Goal: a density of 5.0 g/cm³, within 0.1 g/cm³, among 11 crystals that contain oxygen. Method SevenNet-l3i5, program SevenNet 0.13.0, one crystal per run.

Mean atomic mass of each candidate, already known:

| candidate | mean atomic mass (u) |
|---|---|
| ZnGeO3 (R-3) | 37 |
| Li4YVO6 (C2) | 22 |
| AlIn3O6 (R32) | 47 |
| TiV3O8 (C2/m) | 27 |
| InHO2 (Pmn2_1) | 37 |
| BaTi2SnO6 (Amm2) | 45 |
| HfO2 (P4_2/nmc) | 70 |
| Ba3HfTi2O9 (P-3m1) | 55 |
| Ga2PbO4 (Cc) | 59 |
| TiZn2SiO6 (P4/mmm) | 30 |
| LiZr2BiO6 (P4/mmm) | 49 |

The choice of candidates relies on earlier results for crystals that contain oxygen, in which a higher mean atomic mass has mostly come with a higher density. The first candidate, ZnGeO3, gives 6.0 g/cm³. Above target. The next candidate, TiV3O8, has a lower mean atomic mass of 27 u and returns 4.4 g/cm³. Estimate by straight line: mean atomic mass ≈ 31 u. Next TiZn2SiO6 (30 u): 5.0 g/cm³. That meets the target of 5.0 g/cm³, so this crystal is the one looked for. Stopped after three runs.